This section determines the strain along [010] under uniaxial stress for which the minimum direct gap of Si2GeN4 (Cc) is 3.797 eV within 0.006 eV. All runs use GFN1-xTB in tblite 0.8.0. Runs are available at -2.4, -1.6, -0.8 and 0 % and at no intermediate or further settings.

At 0 %, the first calculation gives 3.680 eV. The first run used a setting at one end of the available range, and the result was too low. Only settings on one side are therefore left, and -0.8 % was run next. It gave 3.737 eV. A linear estimate based on the last two runs gives -1.64 %. This is rounded to the nearest available setting, -1.6 %, which gives 3.780 eV. The direction was right, but a larger step is needed. At -2.4 %, the result is 3.809 eV. The results for the neighbouring settings -2.4 % and -1.6 % enclose 3.797 eV, but both miss it by more than the tolerance. The search therefore finds no suitable setting. The closest value is 3.809 eV for -2.4 %, and a straight line between the two results gives about -2.07 %.